My aim in this section is to find the biaxial strain in the (001) plane at which ScGeSbTe4 (Cmme) attains a density of 5.734 g/cm³, to within 0.009 g/cm³. The calculations were done with PBE, using GPAW 26.7.0. Calculations are available only at the following settings: -0.8, 0, +0.8 and +1.6 %.

I started the search at 0 %, where the value comes out as 5.789 g/cm³. It is known that stretching a crystal usually lowers its density. With the current value too high, this points me towards +1.6 %, where the result is 5.673 g/cm³. The straight line through the previous two results meets the target near +0.76 %. I chose +0.8 % as the closest setting and obtained 5.733 g/cm³. With this result inside the tolerance, no further runs are needed. The search took three runs.